Screening of crystals of four elements for elastic constant C13

Calculations with PBE in the unnamed code are used to search 10 crystals of four elements for an elastic constant C13 of 62 GPa, within 2 GPa. One candidate is calculated at a time.

The candidates and their formation energy, as obtained in earlier calculations, are listed in the table below.

| candidate | formation energy (eV/atom) |
|---|---|
| Ti2ZnGeO6 (R3) | -2.244 |
| SrCaTa2O6 (P4/mmm) | -2.799 |
| SiGe4SnN8 (R3m) | 0.065 |
| TiSnPb2O6 (P4mm) | -1.830 |
| Cs4TiGeCl12 (R-3m) | -1.683 |
| Ba2ZrSnO6 (P4/mmm) | -2.736 |
| Be3CdTe2S2 (R3m) | -0.517 |
| Li2Mn3CdO8 (R-3m) | -1.736 |
| Sr2ZrRuO6 (P4/mmm) | -2.485 |
| BaHfFe2O6 (P4/mmm) | -1.894 |

Previous results for crystals of four elements suggest that a higher formation energy is mostly accompanied by a lower elastic constant C13. The next candidate is chosen on this basis. For Ti2ZnGeO6, the first candidate, the calculated elastic constant C13 is 91 GPa. To lower the result, the next crystal has a higher formation energy: Cs4TiGeCl12, at -1.683 eV/atom. Its calculation gives 5 GPa. Using a linear estimate from the last two results, the target corresponds to a formation energy of about -2.055 eV/atom. BaHfFe2O6 is closest with -1.894 eV/atom, and its calculation yields 83 GPa. A straight line through the last two results puts the target at a formation energy of about -1.837 eV/atom. Of the remaining candidates, TiSnPb2O6 comes nearest (-1.830 eV/atom), and it gives 76 GPa. With the result too high, a candidate with a higher formation energy is selected, namely Li2Mn3CdO8 at -1.736 eV/atom. It yields 31 GPa. After five runs, no untried candidate lies within the expected range of formation energy, which runs from -1.830 eV/atom to -1.736 eV/atom. The nearest value recorded was 76 GPa, for TiSnPb2O6. The search therefore ends here without a result.